Finding the share of Ca replaced by Mg that gives CaCN2 (R-3m) its desired mean nearest-neighbour distance

Calculations with LDA, performed in GPAW, are used to locate the share of Ca replaced by Mg at which CaCN2 (R-3m) has a mean nearest-neighbour distance of 1.4796 Å, within 0.0030 Å. Within this study, a crystal can be computed at 0, 33.3, 66.7 and 100 % only.

At 33.3 %, the starting point, the calculation returns 1.5001 Å. The result is too high. To learn which way the value moves, a second calculation is made at 0 %, which returns 1.5220 Å.

A straight line through the previous two results meets the target at approximately 64 %. Running at the nearest available setting, 66.7 %, gives 1.4789 Å. That is close enough to the target of 1.4796 Å, so the search stops after three runs.